## The ionisation energy across films with (010) faces: finding a match

Our goal is a crystal with an ionisation energy of 5.0 eV, within 0.1 eV, among 11 films with (010) faces. With LDA in CP2K, we calculate one candidate at a time until we find one. All calculations start from structures that were relaxed with PBEsol in a previous step. Earlier calculations already give the band gap for each candidate, as listed in the following table.

```
candidate        crystal structure    film  band gap (eV)
GaAlAs2(010)                    Cm  10.1 Å            0.7
TiGeO4(010)                   Cmmm   6.4 Å            1.6
Cu2BrCl(010)                Pmc2_1  19.8 Å            0.7
Sc2InN3(010)                  Immm   4.5 Å            1.4
Ga2S3(010)                      Cc  12.8 Å            1.5
ZrTiO4(010)                     Pc  14.9 Å            2.9
GaHO2(010)                    Pnma   7.4 Å            2.5
V2O5(010)                     Pmmn  11.5 Å            1.0
Tl2BiSbSe4(010)               C2/m   8.4 Å            1.0
Al3InBi3As(010)                 Cm   4.4 Å            1.3
Ge3TeSeS(010)                   Cm   4.0 Å            1.0
```

We can guide the search with a trend seen in earlier results for films with (010) faces: where the band gap is larger, the ionisation energy is mostly higher as well.

As a first candidate we take Ga2S3(010), which gives 5.9 eV.

The result lies above the target. Following the rule of thumb, we pick a crystal whose band gap is smaller, namely Tl2BiSbSe4(010) (1.0 eV), and obtain 4.8 eV.

Since we are below the target, the next candidate should have a larger band gap. We choose Al3InBi3As(010), whose band gap is 1.3 eV, and get 5.0 eV.

This is the crystal we wanted, found after three runs.